Our target is a strain normal to the plane of -1.51 % for YTaBr7Cl (P1), with a tolerance of 0.30 %. The setting we vary is the biaxial strain in the (100) plane, and each run uses PET-OMat-S+D3(BJ) in UPET 0.3.1. Calculations are available only at the following settings: -2.4, -1.2, +1.2 and +2.4 %.

Our first setting is +1.2 %. The result is -0.74 %. The next run uses +2.4 %. It was chosen because the value so far is too high and because a crystal that is stretched in a plane usually gets thinner across it. The result is -1.52 %. Since this is close enough to -1.51 %, within the tolerance, no further runs are needed. The search took two runs in total.